Among 14 crystals that contain molybdenum, which one reaches a mean nearest-neighbour distance of 2.166 Å, within 0.020 Å? Candidates are calculated one by one with PBE in SIESTA 5.4.2. Each candidate's mean atomic mass is already available and listed here.

| candidate | structure | mean atomic mass (u) |
|---|---|---|
| MoSi | P2_13 | 62.0 |
| PtIrWMo | Pmm2 | 166.8 |
| NiRu2Mo2Si4 | P3m1 | 62.8 |
| Ta2Mo | Fmmm | 152.6 |
| NiMo3 | Cu3Au type | 86.6 |
| WMo2Si5Ge | Cm | 65.4 |
| K2ZrMoO6 | P4/mmm | 36.1 |
| TaW2Mo | Ama2 | 161.1 |
| MoGe2 | Pnma | 80.4 |
| W2Mo | I4/mmm | 154.5 |
| AlNiWMo | F-43m | 91.4 |
| RuMoN2 | P6_3/mmc | 56.3 |
| ScCrMo2 | P2/m | 72.2 |
| W3Mo | Fm-3m | 161.9 |

Earlier results for crystals that contain molybdenum show that those with a higher mean atomic mass mostly have a larger mean nearest-neighbour distance, which helps guide the choice.

First up is W3Mo, which gives 2.755 Å. To bring the value down, K2ZrMoO6 is next, as its mean atomic mass is lower (36.1 u). The result is 2.156 Å. With that, the search is over, since this crystal meets the target within tolerance.